We looked for a crystal among 9 crystals of space group Pa-3 whose Young's modulus is 104.91 GPa, within 7.00 GPa, calculating one candidate at a time using rev-vdW-DF2 in VASP. Earlier calculations give the following values of mean nearest-neighbour distance for the candidates.

```json
[
  {"candidate": "TiSe2", "mean nearest-neighbour distance (Å)": 2.59},
  {"candidate": "RuS2", "mean nearest-neighbour distance (Å)": 2.27},
  {"candidate": "HfTe2", "mean nearest-neighbour distance (Å)": 2.90},
  {"candidate": "TiS2", "mean nearest-neighbour distance (Å)": 2.45},
  {"candidate": "TiTe2", "mean nearest-neighbour distance (Å)": 2.80},
  {"candidate": "WSe2", "mean nearest-neighbour distance (Å)": 2.55},
  {"candidate": "MgSe2", "mean nearest-neighbour distance (Å)": 2.52},
  {"candidate": "WS2", "mean nearest-neighbour distance (Å)": 2.42},
  {"candidate": "RuSe2", "mean nearest-neighbour distance (Å)": 2.49}
]
```

The choice is guided by earlier results for crystals of space group Pa-3. In these, crystals with a larger mean nearest-neighbour distance mostly have a lower Young's modulus. The search begins with MgSe2, which gives 78.25 GPa. That is too low, so a crystal with a smaller mean nearest-neighbour distance comes next: TiS2, with a mean nearest-neighbour distance of 2.45 Å. It gives 103.50 GPa. The search is finished: this is the crystal that was sought, found after two runs.